We ask which of 8 crystals of space group P3m1 that contain antimony has an elastic constant C12 of 28.79 GPa, within 0.70 GPa, and calculate the elastic constant C12 one candidate at a time with PBE+D3(BJ) in CP2K.

Each candidate already has a calculated volume per atom, shown in the table.

| candidate | volume per atom (Å³) |
|---|---|
| Al2GaSb2As | 27.2 |
| InTlSbN | 23.9 |
| InBSbN | 17.5 |
| AlInSbAs | 29.0 |
| InAlSb2 | 32.2 |
| Al2GaSb3 | 29.3 |
| Al2SbAs | 26.0 |
| GaIn2Sb3 | 33.4 |

The choice follows a trend in earlier results for crystals of space group P3m1 that contain antimony: a larger volume per atom usually comes with a lower elastic constant C12.

Our first calculation, on AlInSbAs, returns 38.72 GPa. Too high. The next candidate, GaIn2Sb3, has a larger volume per atom (33.4 Å³) and yields 28.58 GPa. It is the crystal the search is after, so no further candidate is checked.